## A target electron affinity among films that contain aluminium

We are looking among 10 films that contain aluminium for one with an electron affinity of 3.77 eV, give or take 0.05 eV. Each candidate is calculated separately with LDA in SIESTA 5.4.2. Before these calculations, the structures had been relaxed with PBE.

Here is the band gap of each candidate, as found in earlier calculations.

\begin{tabular}{lrrr}
\hline
candidate & crystal structure & film & band gap (eV) \\
\hline
AlGaAsN(11-20) & R3m & 3.5 Å & 2.1 \\
Li2AlGaO4(010) & C2/m & 4.3 Å & 1.9 \\
Sc2AlInN4(010) & C2/m & 7.9 Å & 0.6 \\
AlAs(110) & zinc blende & 14.2 Å & 0.8 \\
AlGaSbP(11-20) & R3m & 6.2 Å & 0.2 \\
AlGa2SbAs2(010) & Cm & 6.3 Å & 0.2 \\
Al2InSb3(11-20) & P3m1 & 9.0 Å & 0.9 \\
Al2GaSb3(11-20) & P3m1 & 4.4 Å & 1.3 \\
AlGaTlP3(010) & Imm2 & 8.0 Å & 1.1 \\
AlIn2Sb3(100) & I-4m2 & 4.6 Å & 1.1 \\
\hline
\end{tabular}

In earlier results for films that contain aluminium, the electron affinity was mostly smaller where the band gap was larger. This tells us which candidate to try next.

First up is Al2InSb3(11-20), which gives 4.00 eV. That is too high, so the next pick has a larger band gap: AlGaTlP3(010), at 1.1 eV. It gives 4.20 eV. Against the rule of thumb, AlGaTlP3(010) landed further from the target. The band gap clearly is not the whole story, so we keep going. Since that is too high, we choose Li2AlGaO4(010), with a larger band gap of 1.9 eV, and obtain 3.77 eV. The search stops with this crystal, since it is the one we were looking for.